This memo records a search for the biaxial strain in the (0001) plane at which CdCl2 (R-3m) reaches a mean nearest-neighbour distance of 2.661 Å, give or take 0.001 Å. All runs use rev-vdW-DF2 in VASP 6.6.1. Only the following settings can be run: -1.5, -0.75, 0, +0.75 and +1.5 %.

My first setting was 0 %, which gives 2.656 Å. It is known that stretching a crystal usually moves its atoms apart. The value I have is too low, so I stepped to +1.5 % on the appropriate side and obtained 2.667 Å. A linear estimate from the last two points puts the target near +0.68 %. I ran the closest setting, +0.75 %, and got 2.661 Å. That is within tolerance, so I stopped there.